To find the thickness of a hydrogen-capped film with (010) faces that brings the electron affinity of Ge2SnC3 (Imm2) to 2.54 eV, within a tolerance of 0.02 eV, a sequence of r2SCAN calculations was run with the unnamed code. It should be kept in mind that the available settings are limited to 5, 10, 15 and 20 Å.

The search begins at 15 Å, where the result is 2.50 eV. Being too low, the value calls for a second run to find the direction, and at 10 Å this yields 2.20 eV. As the previous step moved away from the target, the search turns to the opposite side, at 20 Å, where the result is 2.54 eV. As this result falls within the tolerance around the target of 2.54 eV, the search stopped at this point.